# Looking through crystals that contain tellurium for a given band gap

We search 9 crystals that contain tellurium for a band gap of 0.20 eV, within 0.03 eV, calculating one candidate at a time with revPBE in VASP. We take the crystal structures as relaxed beforehand with PBE, and compute everything here on top of them.

Here is the mean atomic mass for all the candidates, known before we begin:

```
candidate      structure  mean atomic mass (u)
Zn6Be4Te6Se3S         Pm                  73.1
LaScTe            P4/nmm                 103.8
Zn3Be2Te3SeS          Pm                  70.8
Sc2GeTe3Se          Imm2                  89.2
PdPt2Te3          Cmc2_1                 146.6
Zn6Be4Te6SeS3         Pm                  68.5
CdPbTeSe             R3m                 131.5
Ge5Te4S               Cm                  90.6
MoTeO6              I4/m                  39.9
```

If we look at earlier results for crystals that contain tellurium, a higher mean atomic mass mostly comes with a smaller band gap. We choose the next candidate with that in mind.

Our first calculation, for PdPt2Te3, gives a band gap of 0.00 eV. That lands too low. We choose CdPbTeSe, which has a lower mean atomic mass of 131.5 u, and get 0.19 eV. This crystal fits 0.20 eV, and the search ends here after two runs.